Which of 9 crystals of four elements has an effective hole mass within 0.06 mₑ of 0.28 mₑ? Candidates are calculated one by one with PBE in GPAW. Geometries come from a prior relaxation with PBEsol.

For each candidate, the minimum direct gap from earlier calculations is given below.

```
candidate,minimum direct gap (eV)
MgZn2CdTe4 (Pm),1.29
Al3GaSb2As2 (Pmm2),0.55
Al4Ga4SbP7 (Pm),0.59
AlGa2As2P (Pm),1.23
Lu2AlGaO6 (C2/m),3.72
ZrHfSi2O8 (I-4),4.56
BaZr2PbO6 (Amm2),3.83
BaHf2PbO6 (Amm2),3.93
Sc3Al2InN6 (P3m1),1.40
```

To steer the search, the trend from earlier results for crystals of four elements is used. Where the minimum direct gap is larger, the effective hole mass is mostly larger as well. Starting with Sc3Al2InN6, the result is 0.55 mₑ. Above target. Next is Al4Ga4SbP7, chosen for its smaller minimum direct gap (0.59 eV), with the result 0.24 mₑ. The value falls inside the tolerance. This is the crystal the search was for.